**LiGaO2 (P4/mmm): bulk modulus controlled by share of Ga replaced by Al**

We sought the share of Ga replaced by Al at which the bulk modulus of LiGaO2 (P4/mmm) reaches 182.68 GPa within 0.90 GPa, using MACE-MPA-0 calculations in MACE. Calculations are available only at the following settings: 0, 33.3, 66.7 and 100 %.

We began at 0 %, which yields 171.21 GPa. The first run used the extreme setting and returned a value that was too low. This left settings on a single side of it, of which 33.3 % was tried next. The result was 176.78 GPa.

From a linear estimate based on the last two runs, the target should be reached near 69 %. The run at 66.7 %, the nearest available setting, gives 183.21 GPa. This agrees with the target of 182.68 GPa within the tolerance, and the search ends after three runs.